**Matching a prescribed maximum zone-centre phonon frequency without LO shift within a set of crystals that contain tin**

Among 15 crystals that contain tin, the aim is to find one with a maximum zone-centre phonon frequency without LO shift of 803.7 cm⁻¹, within 20.0 cm⁻¹, calculating one candidate at a time with MACE-MPA-0 in MACE.

The table below lists the bulk modulus of each candidate, taken from earlier calculations.

<table>
<tr><th>candidate</th><th>structure</th><th>bulk modulus (GPa)</th></tr>
<tr><td>Sc2SnPbO6</td><td>Pmn2_1</td><td>139.8</td></tr>
<tr><td>Zn2SiSnN4</td><td>Pc</td><td>153.2</td></tr>
<tr><td>Cd2SiSnO6</td><td>Fm-3m</td><td>187.9</td></tr>
<tr><td>ZrHfGeSnO6</td><td>R3m</td><td>112.8</td></tr>
<tr><td>ZnBeSn2As4</td><td>I-42m</td><td>64.4</td></tr>
<tr><td>Si9Sn5</td><td>Imm2</td><td>70.4</td></tr>
<tr><td>NiCu2Ag3Sn2</td><td>Pmm2</td><td>84.7</td></tr>
<tr><td>Ge2SnC</td><td>R3m</td><td>91.8</td></tr>
<tr><td>Mg2CdSnSe4</td><td>P4/mmm</td><td>56.6</td></tr>
<tr><td>CuSnO3</td><td>C2/m</td><td>85.9</td></tr>
<tr><td>Co2NiSn2S2</td><td>C2/m</td><td>97.7</td></tr>
<tr><td>SnPbO3</td><td>cubic perovskite</td><td>148.3</td></tr>
<tr><td>SnPb2SeS2</td><td>P3m1</td><td>44.5</td></tr>
<tr><td>Sn4Pb2Se3S3</td><td>P2/m</td><td>49.9</td></tr>
<tr><td>Si8SnC</td><td>R3m</td><td>80.6</td></tr>
</table>

Earlier results for crystals that contain tin show that those with a higher bulk modulus mostly have a higher maximum zone-centre phonon frequency without LO shift. This guides the choice among the candidates.

For SnPbO3, the first candidate, the maximum zone-centre phonon frequency without LO shift comes out as 623.5 cm⁻¹. Since the value is too low, a crystal with a higher bulk modulus is chosen next. This is Cd2SiSnO6, with 187.9 GPa, and it gives 875.7 cm⁻¹. The result is too high, so the next candidate should have a lower bulk modulus: Zn2SiSnN4, at 153.2 GPa, which gives 770.7 cm⁻¹. After three runs, the search ends without a match. Going by the results so far and the rule that guided the search, the wanted crystal should have a bulk modulus between 153.2 GPa and 187.9 GPa, yet none of the untried candidates falls in that range. The closest result was that of Zn2SiSnN4, with 770.7 cm⁻¹.